Among 8 crystals that contain fluorine, one is sought whose electronic permittivity is 3.391, within 0.050. Each candidate is calculated in turn, using PBEsol in the unnamed code.

The table below lists the band gap of each candidate. These values come from earlier calculations.

\begin{tabular}{lrr}
\hline
candidate & structure & band gap (eV) \\
\hline
MgF2 & P4\_2/mnm & 6.89 \\
Ba2IClF2 & P4mm & 4.33 \\
RbCaF3 & cubic perovskite & 6.52 \\
Cd3Br4F2 & I4/mmm & 1.74 \\
Cs2LiGaH4F2 & C2/m & 2.33 \\
CsRbF2 & P4/mmm & 5.17 \\
Ba2Cl3F & Pmc2\_1 & 4.92 \\
ThNa2F6 & P-62m & 6.67 \\
\hline
\end{tabular}

For crystals that contain fluorine, a larger band gap mostly goes with a lower electronic permittivity. The search uses this as a guide.

The search begins with MgF2, which gives 2.040. This is too low. So the next candidate should have a smaller band gap. It is Cs2LiGaH4F2, with a band gap of 2.33 eV. It gives 3.202. Since this is too low, Cd3Br4F2 is chosen next. Its band gap, 1.74 eV, is smaller. It gives 3.386. This crystal fits. Three runs were made in all.